# Looking for the pressure that gives Ir3Ru4 (P3m1) the wanted density

Looking for the pressure that puts the density of Ir3Ru4 (P3m1) at 17.6 g/cm³ to within 0.1 g/cm³, using PET-OMAD-S calculations in UPET. The available settings are limited to 0, 3, 6 and 12 GPa, and the answer must be sought among these.

At 0 GPa the first run comes out at 17.1 g/cm³. The value so far is too low. Since pressure raises the density, the next run uses 3 GPa, which gives 17.2 g/cm³.

A straight line through the last two runs hits the target at about 15.0 GPa. The nearest available setting is 12 GPa, which gives 17.6 g/cm³. Close enough to 17.6 g/cm³, so we're done.